**Locating a chosen ionisation energy among films that contain tin**

Among 11 films that contain tin, we look for one whose ionisation energy comes to 5.916 eV, allowing 0.100 eV. The ionisation energy is obtained with PBEsol in Quantum ESPRESSO, candidate by candidate.

The table that follows lists the mean nearest-neighbour distance of each candidate, taken from earlier calculations.

```json
[
  {"candidate": "GeSnO4(010)", "crystal structure": "Cmmm", "film": "9.8 Å", "mean nearest-neighbour distance (Å)": 1.934},
  {"candidate": "CdSnO3(11-20)", "crystal structure": "R-3", "film": "8.2 Å", "mean nearest-neighbour distance (Å)": 2.066},
  {"candidate": "Sr2TiSnO6(100)", "crystal structure": "I4/m", "film": "8.4 Å", "mean nearest-neighbour distance (Å)": 2.036},
  {"candidate": "TiSnO4(100)", "crystal structure": "Pmn2_1", "film": "6.2 Å", "mean nearest-neighbour distance (Å)": 1.875},
  {"candidate": "SnO2(0001)", "crystal structure": "P3_221", "film": "10.4 Å", "mean nearest-neighbour distance (Å)": 1.945},
  {"candidate": "SnTe(001)", "crystal structure": "rock salt", "film": "6.3 Å", "mean nearest-neighbour distance (Å)": 2.895},
  {"candidate": "SnGeSiC(11-20)", "crystal structure": "P3m1", "film": "3.7 Å", "mean nearest-neighbour distance (Å)": 1.992},
  {"candidate": "VSnO4(100)", "crystal structure": "Cmmm", "film": "13.0 Å", "mean nearest-neighbour distance (Å)": 1.900},
  {"candidate": "ZnSnSb2(110)", "crystal structure": "I-42d", "film": "4.4 Å", "mean nearest-neighbour distance (Å)": 2.653},
  {"candidate": "SnSe(110)", "crystal structure": "rock salt", "film": "12.6 Å", "mean nearest-neighbour distance (Å)": 2.801},
  {"candidate": "Sc2SnO5(001)", "crystal structure": "Cmcm", "film": "15.7 Å", "mean nearest-neighbour distance (Å)": 2.001}
]
```

Earlier results for films that contain tin show that those with a larger mean nearest-neighbour distance mostly have a lower ionisation energy. This trend guides the choice of candidates. We begin with GeSnO4(010), which gives 7.195 eV. Above the target as it is, this result calls for a crystal with a larger mean nearest-neighbour distance. The choice falls on CdSnO3(11-20), with 2.066 Å, which gives 6.904 eV. Since the value exceeds the target, the search moves to ZnSnSb2(110), whose mean nearest-neighbour distance of 2.653 Å is larger. Its result is 4.807 eV. No further candidate remains whose mean nearest-neighbour distance lies between 2.066 Å and 2.653 Å, the range in which the results so far and the rule of the search locate a crystal with 5.916 eV. The best approach to it was made by CdSnO3(11-20), at 6.904 eV, and the search is concluded.